For Al5GaAs2P4 (Cm), we seek the biaxial strain in the (001) plane giving a minimum direct gap of 1.53 eV, with a tolerance of 0.01 eV, from LDA calculations carried out in CP2K. Calculations are available only at -2, -1, 0, +1 and +2 %.

The calculation at 0 %, the starting point, gives 1.50 eV. A single run leaves the direction open, and the value is below the target. We therefore calculate at +2 % as well and obtain 1.31 eV. The change went the wrong way. Reversing to -1 % gives 1.53 eV. With this, the search for 1.53 eV is complete after three runs.